The question is which of 12 crystals that contain zinc has a shear modulus of 15 GPa, to within 1 GPa. The shear modulus is calculated for one candidate at a time with PET-OMat-S+D3(BJ) in UPET. Earlier calculations give the following values of mean nearest-neighbour distance for the candidates.

| candidate | structure | mean nearest-neighbour distance (Å) |
|---|---|---|
| Zn2HgS3 | R3m | 2.3615 |
| Cs6ZnSnTe6 | Cm | 3.1312 |
| MgZn3Be2Se6 | P31m | 2.3286 |
| Zn2CdHgTe2Se2 | Pmm2 | 2.5776 |
| ZnCd4HgSe5S | P1 | 2.5440 |
| ZnCd2Te3 | I-4m2 | 2.7380 |
| Zn2Cd2SeS3 | Fmm2 | 2.4080 |
| ZnCdSe2 | P3m1 | 2.5050 |
| Zn2TeSe | I-42d | 2.5057 |
| ZnAlSbTe | R3m | 2.6311 |
| Zr2TiZn3N6 | P31m | 2.0118 |
| Zn3Cd3Te4S2 | Pm | 2.5460 |

Previous results suggest that, for crystals that contain zinc, the shear modulus is mostly lower where the mean nearest-neighbour distance is larger. Candidates are picked with this in mind. We begin with Zr2TiZn3N6. Its shear modulus is calculated as 68 GPa. That is too high, so a crystal with a larger mean nearest-neighbour distance is next: ZnCd2Te3, whose mean nearest-neighbour distance is 2.7380 Å. It gives 14 GPa. This is the crystal we were looking for, so the search stops here.